We are looking for a crystal among 14 crystals that contain aluminium whose effective hole mass is 1.099 mₑ to within 0.100 mₑ. The effective hole mass is calculated for one candidate after another, using r2SCAN in VASP. Keep in mind that a different method, LDA, was used to relax the crystal structures before these calculations were done.

Earlier calculations already give the minimum direct gap of each candidate, as listed in the following table.

| candidate | structure | minimum direct gap (eV) |
|---|---|---|
| ScAlO3 | R3c | 5.548 |
| AlGa4As3P2 | R3m | 1.481 |
| Al2O3 | C2/m | 5.955 |
| YScAl2N4 | P2/m | 1.079 |
| AlGa5AsP5 | Cm | 1.255 |
| TaMnAlCo | F-43m | 0.547 |
| AlGaSbAs | P3m1 | 0.831 |
| Al2Cd3SiO8 | Cm | 1.641 |
| Sc2AlGaO6 | P-6m2 | 4.217 |
| AlGaIn2As2P2 | Pmm2 | 1.394 |
| YScAlN3 | Imm2 | 1.480 |
| AlIn3B2N6 | P31m | 1.270 |
| LuScAlN3 | Imm2 | 1.553 |
| NbAlPb2O6 | Pmm2 | 1.672 |

Our choice was guided by earlier results for crystals that contain aluminium, which show that those with a larger minimum direct gap mostly also have a larger effective hole mass. We start with AlGaIn2As2P2. Its effective hole mass is 0.197 mₑ. Since we are below the target, we look for a larger minimum direct gap. For NbAlPb2O6 it is 1.672 eV, and the result is 0.478 mₑ. That lies below the target, so we move to ScAlO3, which has a larger minimum direct gap of 5.548 eV. The calculation gives 1.095 mₑ. This is the crystal we were looking for, so the search ends here after three runs.